# The pressure required for a chosen volume per atom in H4C5 (P2_1/c)

The problem is to find the pressure at which the volume per atom of H4C5 (P2_1/c) reaches 8.5 Å³, within 0.1 Å³. Calculations with rVV10 in the unnamed code are used to answer it. The admissible settings for a run are 0, 0.5, 1 and 1.5 GPa. No other values can be treated.

The calculation at 0 GPa, our starting point, gives 9.2 Å³. We know from physics that pressure lowers the volume per atom. With the present value too high, the appropriate next setting is 1 GPa, and the calculation there gives 8.7 Å³. From a linear estimate based on the last two runs, the target should be reached at about 1.40 GPa. The run at 1.5 GPa, the nearest possible setting, gives 8.4 Å³. The result is within the tolerance, so the target of 8.5 Å³ is met and no further runs are needed.